For Zn4SiSn3P8 (C2), the share of Zn replaced by Cu is varied until the density equals 4.623 g/cm³ within 0.010 g/cm³. Each run uses PBEsol in VASP 6.6.1. Only the settings 0, 25, 50, 75 and 100 % are accessible to the calculations.

At 75 %, the first calculation yields 4.558 g/cm³. Below target. To find the direction, the next run is made at 50 %, which gives 4.488 g/cm³. By a linear estimate through the last two points, the target lies at about 98 %. The next run uses 100 % and yields 4.628 g/cm³. The value is within the tolerance. The search ends.